Which of 12 crystals of space group P6/mmm has a linear thermal expansion coefficient at 300 K of 7.5 ×10⁻⁶/K, within 0.2 ×10⁻⁶/K? We calculated the linear thermal expansion coefficient at 300 K one candidate at a time with PET-OMAD-S in UPET 0.3.1. The shear modulus of every candidate is available from earlier calculations and is collected here.

| candidate | shear modulus (GPa) |
|---|---|
| BaPd5 | 46.5 |
| SrPd5 | 54.4 |
| MgSc3B8 | 168.7 |
| HfTi3B8 | 232.6 |
| HfTa3B8 | 191.7 |
| YZr3B8 | 193.9 |
| LuYCo6B4 | 112.9 |
| Y3ZrB8 | 159.5 |
| CaPd5 | 59.9 |
| CaPt5 | 85.1 |
| Hf3TiB8 | 213.2 |
| Mg3ScB8 | 137.4 |

The choice is guided by earlier results for crystals of space group P6/mmm, in which a higher shear modulus mostly came with a smaller linear thermal expansion coefficient at 300 K. The search began with CaPt5, with a result of 7.8 ×10⁻⁶/K. The value is above the target, and the next candidate therefore has a higher shear modulus. For LuYCo6B4, with 112.9 GPa, the result is 9.7 ×10⁻⁶/K. The result for LuYCo6B4 moved away from the target, against the rule of thumb, so the shear modulus is clearly not all that counts. We continued the search nonetheless. Since the result is too high, we chose MgSc3B8, whose shear modulus is higher at 168.7 GPa, and obtained 6.9 ×10⁻⁶/K. The last two results, taken on a straight line, call for a shear modulus near 156.7 GPa, and the best match remaining, Y3ZrB8 with 159.5 GPa, gives 7.6 ×10⁻⁶/K. With this the target of 7.5 ×10⁻⁶/K is met within the tolerance, and this crystal is the answer.